# Matching a wanted minimum direct gap across crystals that contain cadmium

The question here is which of 14 crystals that contain cadmium has a minimum direct gap of 4.6 eV, within 0.2 eV. The minimum direct gap is calculated for one candidate at a time with r2SCAN0 in VASP 6.6.1. These calculations start from structures relaxed in a preceding step with PBEsol. The mean atomic mass of every candidate is already known and is listed in the table below.

```
candidate  structure  mean atomic mass (u)
CdSe        wurtzite                    96
ZnCdTe2        P-4m2                   108
CdPbS2          R-3m                    96
Cd2GeSnO6         R3                    51
CdS        rock salt                    72
MgZn2CdO4       P3m1                    41
CdHg4Te5         R3m                   155
CdF2          P3_121                    50
CdF2        fluorite                    50
Mg2ZnCdO4       R-3m                    36
Ta2Cd2O7       Fd-3m                    64
ZnCdGeO4        Imma                    45
MgCdTe2         P3m1                    98
BaCdF4          R-3m                    54
```

In earlier results for crystals that contain cadmium, crystals whose mean atomic mass is higher mostly have a minimum direct gap that is smaller, which serves as a guide for the selection.

Beginning with MgZn2CdO4, the workflow obtains a minimum direct gap of 3.0 eV. The result falls short of the target, so the search moves to Mg2ZnCdO4, whose mean atomic mass of 36 u is lower. It gives 4.5 eV. Since the result lies within the tolerance around the target of 4.6 eV, this crystal is the one sought, and the search is complete.